# Search among crystals of space group R3m that contain phosphorus for a crystal with a specified mean nearest-neighbour distance

To identify a crystal with a mean nearest-neighbour distance of 2.4822 Å (tolerance 0.0200 Å) among 8 crystals of space group R3m that contain phosphorus, PBEsol calculations were run in Quantum ESPRESSO for one candidate at a time. The search was guided by the known mean atomic mass of each candidate, given in the table below.

\begin{tabular}{lr}
\hline
candidate & mean atomic mass (u) \\
\hline
AlBPN & 20.69 \\
Ga2SbP & 73.05 \\
Al2BiP & 73.48 \\
In4Sb2AsP & 101.09 \\
Hg2PF & 112.79 \\
B2SbP & 43.59 \\
Al3B2As3P2 & 38.93 \\
GaBSbP & 58.32 \\
\hline
\end{tabular}

For crystals of space group R3m that contain phosphorus, previous results indicated that a higher mean atomic mass was mostly accompanied by a larger mean nearest-neighbour distance. This trend was used to choose the next candidate.

A first calculation for Ga2SbP yielded a mean nearest-neighbour distance of 2.4309 Å. Since the value fell short of the target, the next candidate had a higher mean atomic mass. This was Al2BiP (73.48 u), which gave 2.4685 Å. This crystal met the requirement, and the search ended after two runs.